The lattice parameter a of AlNi (CsCl type) as a function of share of Ni replaced by Cu

For AlNi (CsCl type), we seek the share of Ni replaced by Cu giving a lattice parameter a of 2.89 Å, with a tolerance of 0.01 Å, from PBE calculations carried out in VASP. Calculations are available only at 0, 25, 50, 75 and 100 %.

The calculation at 25 %, the starting point, gives 2.91 Å. The value is too high. One run cannot indicate the direction, so we add a second run at 75 %, which gives 2.96 Å.

From the last two runs, a linear estimate puts the target at about 5 %. The closest available setting is 0 %, which gives 2.89 Å. With this, the search for 2.89 Å is complete after three runs.

All runs are collected in the table below, in the order of execution.

```
share replaced (%),a (Å)
25,2.91
75,2.96
0,2.89
```